For MgCl2 (rutile) I look for the biaxial strain in the (001) plane that brings the in-plane stress to −1.22 GPa within 0.10 GPa. The runs are MACE-MPA-0 calculations done in MACE. I can only run calculations at the following settings: -2, -1, +1 and +2 %.

Beginning with −1 %, I get −0.56 GPa.

Because more stretching needs more tensile stress, a value that is too high tells me which side to search. I choose −2 % and obtain −1.19 GPa. This is within the tolerance, so I stop here.